Target: a lattice parameter a of 5.2942 Å ± 0.0070 Å for Ni3Sn2S2 (R-3m), by adjusting the share of Ni replaced by Co. Calculations: PBEsol, VASP. Settings available for runs: 0, 33.3, 66.7 and 100 %. Intermediate values are not covered.

The first run, at 66.7 %, gives 5.3235 Å. The result lies above the target. To find the direction, a second run at 33.3 % follows, giving 5.3764 Å. From a linear estimate the target lies at about 85 %. Running at the nearest setting, 100 %, yields 5.2905 Å. This matches the target of 5.2942 Å within tolerance. The search stops after three runs.